# Finding the biaxial strain in the (001) plane at which BeO (P4_2/mnm) reaches a target minimum optical phonon frequency

We want a minimum optical phonon frequency of 178 cm⁻¹ for BeO (P4_2/mnm), within 1 cm⁻¹. The setting to change is the biaxial strain in the (001) plane. All runs are r2SCAN calculations in the unnamed plane-wave code. Only a fixed set of settings can be used. These are -2, -1, 0, +1 and +2 %.

At +2 %, the first run gives 199 cm⁻¹.

The first run already sat at an end of the range and came out too high. So the search can only move in one direction. We try +1 % next. It gives 193 cm⁻¹.

The step helped, but too little. A run further on, at -1 %, gives 183 cm⁻¹.

A straight line through the last two runs reaches the target at about -2.0 %. The nearest available setting is -2 %. It gives 177 cm⁻¹.

The result at -2 %, 177 cm⁻¹, lies within the tolerance. We stop after four runs.